Which of 14 crystals of space group R3m has a Debye temperature of 151.3 K, within 20.0 K? The Debye temperature is calculated for one candidate at a time. The calculations use PET-OMat-S in UPET. We start from known values. Earlier calculations give the mean nearest-neighbour distance of all candidates, listed here.

```
candidate,mean nearest-neighbour distance (Å)
NiSnAs2,2.4136
Ta3WMo3,2.7484
ZrCrCN,2.1671
ZnBe3SeS3,2.1656
Al2NiAg,2.5953
Si2Ge2Sn,2.4667
Zn2Hg6Te6SeS,2.6486
CoRu3Mo3,2.6888
AlCdSbS,2.4810
VCu3SeS3,2.2645
HfVCN,2.1616
Li2V3MnO8,1.9737
In5Sb4P,2.7818
Rb4MoSeS3,2.8130
```

Earlier results cover crystals of space group R3m. In them, the Debye temperature is mostly lower where the mean nearest-neighbour distance is larger. This helps decide which candidate to try.

The first candidate is Li2V3MnO8. Its Debye temperature comes out at 448.6 K.

That is too high. So the next crystal should have a larger mean nearest-neighbour distance. The choice is Si2Ge2Sn, with a mean nearest-neighbour distance of 2.4667 Å. It gives 346.1 K.

The value is too high. The next crystal, In5Sb4P, has a larger mean nearest-neighbour distance: 2.7818 Å. It gives 190.7 K.

The result is above the target. A crystal with a larger mean nearest-neighbour distance is needed. Rb4MoSeS3 has a mean nearest-neighbour distance of 2.8130 Å, and it gives 147.7 K.

That is close enough to 151.3 K. So this crystal is the answer. It took four runs.